Which of 12 crystals of space group Imm2 has a minimum direct gap of 2.373 eV, within 0.100 eV? The minimum direct gap is calculated with SCAN in GPAW, one candidate at a time. The crystal structures had been relaxed beforehand with a different method, PBE.

For all candidates the mean atomic mass is known in advance, as listed here.

| candidate | mean atomic mass (u) |
|---|---|
| AlGa2As2P | 57.87 |
| NaNO2 | 17.25 |
| AlGa2N3 | 34.74 |
| Ga4InAs5 | 76.83 |
| Al3As2P | 43.63 |
| Sc2GeTe3Se | 89.19 |
| Al2GaAs2P | 50.75 |
| Na2Bi2SeS3 | 79.89 |
| AlGa2P3 | 43.23 |
| AlGa2Sb3 | 88.62 |
| NaLiSi2 | 21.52 |
| AlGa2As3 | 65.20 |

For crystals of space group Imm2, previous results indicate that the minimum direct gap is mostly smaller where the mean atomic mass is higher. Candidates are chosen accordingly.

The calculation for Sc2GeTe3Se, the first candidate, gives a minimum direct gap of 0.683 eV. The value lies below the target. The next candidate has a lower mean atomic mass: Al2GaAs2P, at 50.75 u, which gives 1.961 eV. A straight line through the last two results puts the target at a mean atomic mass of about 38.36 u. Of the candidates left, AlGa2N3 comes nearest (34.74 u), and it gives 2.813 eV. Drawing a straight line through the two latest results gives a mean atomic mass of about 43.01 u. AlGa2P3, with 43.23 u, is closest among those left and yields 2.345 eV. The crystal therefore meets the requirement, and the search stops after four runs.